Finding a target effective hole mass among crystals that contain silver

Which of 15 crystals that contain silver has an effective hole mass of 2.132 mₑ, within 0.080 mₑ? We calculate the effective hole mass with r2SCAN in the unnamed code, one candidate at a time. Earlier calculations give the minimum direct gap of each candidate, as the following table lists.

| candidate | structure | minimum direct gap (eV) |
|---|---|---|
| CaAg2O2 | I4_1/amd | 1.655 |
| LiIn2AgS4 | I-4 | 1.746 |
| KNa2AgO2 | I4mm | 2.638 |
| LiAgCl2 | Pmn2_1 | 2.874 |
| TaAg2AsO6 | R-3 | 2.272 |
| LiTa2AgS6 | R3 | 1.248 |
| Sc3AgAs2Se2 | P-4m2 | 1.662 |
| NaAgTe | P4/nmm | 0.964 |
| CdCuAgSiS4 | I-4 | 1.271 |
| AgPN2 | I-42d | 3.098 |
| TaAgS3 | R3c | 1.190 |
| ZnAg2GeTe4 | I-4 | 0.410 |
| Ag2HCl | R-3m | 0.707 |
| LuAgS2 | I4_1/amd | 2.928 |
| ZnAg2SiS4 | Pmn2_1 | 1.851 |

Earlier results for crystals that contain silver guide the search. In these crystals, the effective hole mass is mostly larger when the minimum direct gap is larger.

For TaAgS3, the first candidate, the calculated effective hole mass is 0.853 mₑ. This is too low, so the next candidate has a larger minimum direct gap: LiAgCl2, with 2.874 eV. It gives 2.130 mₑ. With this result, the search has found the crystal it needs.